ZnSnP2 (I-42d): the share of P replaced by Sb that gives a chosen lattice parameter a

For ZnSnP2 (I-42d), the share of P replaced by Sb is sought at which the lattice parameter a equals 5.90 Å to within 0.03 Å. The runs use LDA in CP2K. Calculations can be done at 0, 25, 50, 75 and 100 % and at no other setting.

A first calculation at 25 % yields 5.73 Å. The value is too low. Since a single run does not show the direction, a second one follows at 75 % and gives 6.05 Å.

By a linear estimate from the last two runs, the target lies at about 52 %. The next run is at 50 %, the nearest available setting, and gives 5.89 Å. With this value the target of 5.90 Å is met, and no further run is needed.